# Finding the biaxial strain in the (111) plane at which SiC (zinc blende) reaches a target electronic permittivity

At what biaxial strain in the (111) plane is the electronic permittivity of SiC (zinc blende) 7.041, to within 0.010? We find out with PBE calculations in Quantum ESPRESSO. Runs are possible only at -2, -1, 0, +1 and +2 %.

We start at 0 % and get 6.980. That is too low. One run does not show which way to go, so a second run follows at +2 %. It gives 7.099.

A straight line through the last two runs reaches the target near +1.0 %. The nearest available setting is +1 %, which gives 7.035. With this result inside the tolerance, the search ends. It takes three runs in all.